Using GPAW 26.7.0 with r2SCAN, we calculate the mean nearest-neighbour distance of 12 crystals that contain strontium one by one until one comes to 3.604 Å, within 0.050 Å. We start from the mean atomic mass of each candidate, already available and shown below.

```
candidate   structure  mean atomic mass (u)
Sr2N             R-3m                 63.08
Sr2ICl3         P-6m2                 68.08
BaSrPb6         Fm-3m                183.52
SrCu2Sb2        P-3m1                 91.65
BaSrZrSnO6      F-43m                 53.09
SrCaTe2        P4/mmm                 95.72
SrCdF4         P4/mmm                 46.00
SrPb2       CdI2 type                167.34
SrLi3InTe4      P-43m                 81.52
Sr2HfTiO6        P4mm                 49.76
BaSrZrHfO6      F-43m                 59.07
SrZrAl2O6      P4/mmm                 32.88
```

Candidates are chosen using a trend seen in earlier results for crystals that contain strontium. Those with a higher mean atomic mass mostly show a larger mean nearest-neighbour distance. The calculation for Sr2HfTiO6, the first candidate, yields a mean nearest-neighbour distance of 2.098 Å. This is too low, so the next candidate has a higher mean atomic mass: BaSrPb6, with 183.52 u. It gives 3.575 Å. With this, the crystal that was looked for is found.